One at a time, 10 crystals of the NiAs type are calculated with PBEsol in VASP until one reaches a volume per atom of 11.796 Å³, within 0.400 Å³.

The mean atomic mass is already known for every candidate:

```
candidate  mean atomic mass (u)
HgS                      116.33
CoTe                      93.27
MoAs                      85.44
LaP                       84.94
FePd                      81.13
NiSi                      43.39
MnP                       42.96
LiBi                     107.96
ZrTe                     109.41
AuPd                     151.69
```

Within crystals of the NiAs type, earlier results indicate that the volume per atom is mostly larger where the mean atomic mass is higher. This guides which candidate comes next.

The search starts with LaP, which gives 27.476 Å³.

Since the result lies above the target, MnP comes next, with a lower mean atomic mass of 42.96 u. Its value is 11.912 Å³.

With this result, the crystal sought is found after two runs.